This search aimed to find, among 13 crystals of space group P3m1, one whose volume per atom came within 0.9 Å³ of 33.5 Å³. Each candidate was calculated in turn with PBEsol using SIESTA.

The mean atomic mass of each candidate was already known and is listed in the following table.

| candidate | mean atomic mass (u) |
|---|---|
| Si5Sn | 43.2 |
| CdPbSe2 | 119.4 |
| In3As2P | 87.5 |
| SiGe3 | 61.5 |
| NaCu4S2O2 | 41.5 |
| AgAuI2 | 139.7 |
| HfMoCO | 75.6 |
| HfMoCN | 75.1 |
| SiGeSn2 | 84.5 |
| Ti3Nb2Cu5 | 64.7 |
| Al3SbAsP | 51.4 |
| Cd3HgSe4 | 106.7 |
| ZnCd2Se3 | 87.9 |

Previous results for crystals of space group P3m1 indicated that the mean atomic mass and the volume per atom mostly rose together, with a higher mean atomic mass usually meaning a larger volume per atom. This informed the selection. The first candidate was HfMoCO, whose volume per atom came out as 11.2 Å³. The value fell short of the target, and CdPbSe2, whose mean atomic mass of 119.4 u was higher, was calculated next. It gave 33.2 Å³. It was thus the crystal the search had aimed at, and no further candidates were examined.